Searching among crystals of space group I4/mmm for a target density

Task: among 10 crystals of space group I4/mmm, find one with a density of 6.434 g/cm³ to within 0.200 g/cm³. Candidates are calculated one after another with MACE-MPA-0 in MACE.

The mean atomic mass of each candidate is already known:

```
candidate,mean atomic mass (u)
CaCo2P2,44
Pt3W,192
YNi2Ge2,70
La2Ag2Si3O10,43
CrCd2O4,49
NbAl3,43
GaIn2N3,57
Al2Ga,41
Si2Bi2O,98
Co8Pt,74
```

The choice is guided by earlier results for crystals of space group I4/mmm, where a higher mean atomic mass mostly came with a higher density.

1. CaCo2P2 goes first and gives 5.210 g/cm³.
2. Too low, so we chose GaIn2N3, with a higher mean atomic mass of 57 u. It gives 7.871 g/cm³.
3. Drawing a straight line through the two latest points suggests a mean atomic mass near 50 u. So next is CrCd2O4 (49 u): 6.604 g/cm³.

That matches 6.434 g/cm³ within the tolerance, so this is our crystal.